**Search for the biaxial strain in the (010) plane that gives Ta3Al5 (Pmmm) the wanted volume per atom**

At which biaxial strain in the (010) plane does the volume per atom of Ta3Al5 (Pmmm) reach 16.75 Å³, within 0.03 Å³? This was determined with PBE calculations in Quantum ESPRESSO. At -1.2, 0, +1.2 and +2.4 %, and at no other setting, runs could be performed.

At 0 %, the initial value is 16.38 Å³. So far the result is too low, and stretching a crystal usually gives it more volume. The search therefore moves to +1.2 %, where the value is 16.56 Å³.

Next, +2.4 % is chosen as the available setting nearest to +2.5 %, where a straight line through the last two results meets the target. It gives 16.76 Å³. The result meets the target of 16.75 Å³ within the tolerance, which ends the search.